**Setting the volume per atom of ZrPbSeO2 (P4/mmm) by varying the pressure**

We determine the pressure at which ZrPbSeO2 (P4/mmm) has a volume per atom of 17.84 Å³. The tolerance is 0.06 Å³. Calculations use PBEsol as implemented in VASP. Calculations are available only at 0, 2.5, 5 and 7.5 GPa.

At 0 GPa, the first calculation yields 18.61 Å³. The current result is too high. It is known that pressure lowers the volume per atom. This points to 2.5 GPa, which yields 18.18 Å³. A linear estimate from the last two runs points to about 4.5 GPa. We run the closest available setting, 5 GPa. This yields 17.81 Å³. This is within the tolerance, so no further run is needed.